Runs with PBEsol in VASP 6.6.1 determine at which share of Nb replaced by Ta the bulk modulus of NbP (I4_1md) equals 208 GPa, within 1 GPa. We can run calculations only at 0, 25, 50, 75 and 100 %.

The search begins at 0 %, with a result of 204 GPa. Because the first run already sits at an extreme setting and its value is too low, the search can only move in one direction. The next run takes 25 % and yields 208 GPa. The target of 208 GPa is met within the tolerance, so no further run is needed.